Take 13 crystals of space group P4/mmm that contain sulfur. We're looking for a longitudinal speed of sound of 3.4 km/s, to within 0.1 km/s. We compute one candidate at a time, with SevenNet-0 in SevenNet 0.13.0.

First, the mean nearest-neighbour distance of each candidate. These come from earlier calculations.

| candidate | mean nearest-neighbour distance (Å) |
|---|---|
| SrSnSO2 | 2.34 |
| SnPb3S4 | 2.96 |
| Pb2SeS | 3.06 |
| BaHfSO2 | 2.38 |
| PbSnS2 | 2.96 |
| CaSnSO2 | 2.30 |
| MgZnS2 | 2.58 |
| TiSnSO2 | 2.22 |
| Zr2SN | 2.45 |
| HfSnSO2 | 2.32 |
| NaInS | 2.71 |
| LaTiSO2 | 2.25 |
| BaSnSO2 | 2.40 |

For crystals of space group P4/mmm that contain sulfur, a larger mean nearest-neighbour distance mostly goes with a lower longitudinal speed of sound. That is what earlier results show. So it guides our choice. For CaSnSO2, the longitudinal speed of sound is 6.4 km/s. That's our starting point. That's above the target. We go for a larger mean nearest-neighbour distance: SnPb3S4, with 2.96 Å. Result: 3.4 km/s. That is within the tolerance of the target. So we have found it, after two runs.